## Setting the band gap of Cs2PtI3Cl3 (R3m) by adjusting the thickness of a film with (11-20) faces

At what thickness of a film with (11-20) faces does Cs2PtI3Cl3 (R3m) get a band gap of 1.23 eV, within 0.02 eV? Calculations with PBE in GPAW answer that. Keep in mind that calculations could only be done for 4, 8, 12.1 and 16.1 Å.

Starting at 16.1 Å, the result is 1.18 eV. With the first run at the end of the range already too low, the search could only move one way. Running 8 Å gave 1.41 eV. With the target bracketed by 8 Å and 16.1 Å, a run at 12.1 Å follows, giving 1.23 eV. Close enough: the result is within tolerance, and three runs were needed in total.